In this section, 14 crystals of space group Fm-3m were searched for one with a formation energy of -2.7271 eV/atom to within 0.1000 eV/atom. The runs were made one after another with PBEsol in VASP. The table below lists the mean nearest-neighbour distance of the candidates, taken from earlier calculations.

```
candidate	mean nearest-neighbour distance (Å)
Rb2MgZnH6	2.105
Sr2CuSbO6	2.126
Sr2FeWSe6	2.655
Sr2HgOsO6	2.149
K2AgWI6	3.009
Sr2TiFeO6	2.044
BiSb3	3.278
RbW3	2.854
VW3	2.692
Sr2FeBiO6	2.100
Ti3W	2.743
Ca2ZrTiO6	2.115
KLiTa2O6	2.145
TiAlBi2O6	2.062
```

The selection was guided by earlier results for crystals of space group Fm-3m, in which the formation energy was mostly higher where the mean nearest-neighbour distance was larger.

For Ti3W, the first candidate, the formation energy was 0.0486 eV/atom. This was too high, so a crystal with a smaller mean nearest-neighbour distance was taken next: TiAlBi2O6, whose mean nearest-neighbour distance was 2.062 Å. It gave -2.1197 eV/atom. As the value was above the target, Sr2TiFeO6 was calculated next, having a smaller mean nearest-neighbour distance, 2.044 Å. It gave -2.6845 eV/atom. With this, the crystal in question had been found, and the search concluded.